The goal is to find, among 13 crystals that contain potassium, a crystal whose band gap is 1.589 eV to within 0.100 eV. The band gap was computed with PBEsol in Elk, candidate by candidate. The atomic positions and cells were relaxed with r2SCAN first, and the calculations here were run on those structures.

For each candidate, the mean atomic mass is already available:

\begin{tabular}{lrr}
\hline
candidate & structure & mean atomic mass (u) \\
\hline
K2PdH4 & I4/mmm & 26.9 \\
K3AuO & Pm-3m & 66.1 \\
K2SeBr6 & Fm-3m & 70.7 \\
KSnP & P6\_3/mmc & 62.9 \\
KAgI2 & P-3m1 & 100.2 \\
KBr & rock salt & 59.5 \\
KAu5 & P6/mmm & 170.7 \\
KLiTa2O6 & Fm-3m & 50.4 \\
KTaO3 & cubic perovskite & 53.6 \\
KZnP & P6\_3/mmc & 45.2 \\
KAgCl2 & P-3m1 & 54.5 \\
K2NaAsCl6 & Fm-3m & 38.9 \\
K2SnCl6 & Fm-3m & 45.5 \\
\hline
\end{tabular}

Among crystals that contain potassium, the earlier data show mean atomic mass and band gap mostly moving in opposite directions: a higher mean atomic mass usually means a smaller band gap. The choice of candidates follows that.

First up: K2NaAsCl6, with a band gap of 3.021 eV.

That's above the target. Next is K2SeBr6, whose mean atomic mass is higher at 70.7 u, and it gives 1.538 eV.

This one meets the target of 1.589 eV, so the search ends here after two runs.